Our question concerns TaNb3C4 (C2/m): what pressure brings its lattice parameter b to 3.151 Å, give or take 0.001 Å? To find out, we run PET-MAD-S 1.6 calculations in UPET. The calculations in this exercise can only be run at the following settings: 0, 1.5, 3 and 4.5 GPa.

Our first run is at 0 GPa, and it comes out at 3.172 Å. Our current result is too high, and we know that pressure usually shortens the lattice parameters. This tells us which side of the range to search, and the next run, with 3 GPa, gives 3.158 Å. The linear estimate based on the last two runs is about 4.5 GPa. Since 4.5 GPa is the nearest setting we have, we run there and find 3.151 Å. This meets the target of 3.151 Å within the tolerance, and the search is complete.

The following table gathers the runs just described, keeping the order in which they were done.

| pressure (GPa) | b (Å) |
|---|---|
| 0 | 3.172 |
| 3 | 3.158 |
| 4.5 | 3.151 |